In this exercise, the biaxial strain in the (001) plane is varied until the density of Si3Ge2 (C2/m) lies within 0.010 g/cm³ of 3.719 g/cm³. The density is calculated with PBEsol in GPAW. For this exercise, the available settings are limited to -2.4, -1.2, 0, +1.2 and +2.4 %.

The search begins at 0 %, which gives 3.601 g/cm³. So far the result is too low, and it is known that stretching a crystal usually lowers its density. The search therefore continues with −1.2 % and obtains 3.657 g/cm³.

Taking a straight line through the last two points, the target falls at about −2.5 %. Running at the nearest setting, −2.4 %, gives 3.714 g/cm³. That is close enough to 3.719 g/cm³ to lie within the tolerance, so the search stops after three runs.